Among 11 crystals of space group P-43m, I want one whose minimum direct gap is 2.444 eV, within 0.100 eV. I run PBE in Quantum ESPRESSO, one candidate after another. Earlier calculations give the volume per atom of each candidate:

```
candidate,volume per atom (Å³)
ZnCd3S4,24.522
Al3InN4,11.845
Si3Ge5,22.340
GaAl3N4,10.917
Al3BN4,9.386
Li7AgO4,9.582
Y3GaN4,16.622
Al3BP4,18.342
MgCd3O4,15.685
Au4SO,21.286
ScAl3N4,11.605
```

Among crystals of space group P-43m, a larger volume per atom has mostly gone with a smaller minimum direct gap in earlier results. This guides my choice.

I begin with GaAl3N4 and get a minimum direct gap of 3.325 eV.

That is above the target. Next is MgCd3O4, with a larger volume per atom of 15.685 Å³. Result: 0.466 eV.

A straight line through the last two results puts the target at a volume per atom of about 12.386 Å³. Of those left, Al3InN4 comes nearest, at 11.845 Å³. It gives 2.381 eV.

That is the crystal sought. I needed three runs to find it.